Finding the pressure at which MnB (Pnma) reaches a target lattice parameter c

At which pressure does the lattice parameter c of MnB (Pnma) come to 4.0625 Å, within 0.0010 Å? This is determined with PBEsol in Quantum ESPRESSO 7.5. Runs exist for 0, 1.5, 3 and 4.5 GPa and for no other setting.

Starting at 4.5 GPa, the result is 4.0519 Å. The result is too low. It is known that pressure usually shortens the lattice parameters, which points to 1.5 GPa. The run at 1.5 GPa gives 4.0655 Å. Between 1.5 GPa and 4.5 GPa the result must pass the target, so we run at 3 GPa in between, obtaining 4.0587 Å. Neither 1.5 GPa nor 3 GPa, which are neighbours among the available settings, gives a result within tolerance, although the target 4.0625 Å lies between their results. Of the two, 1.5 GPa is closer, with 4.0655 Å. A linear estimate places the target at about 2.2 GPa.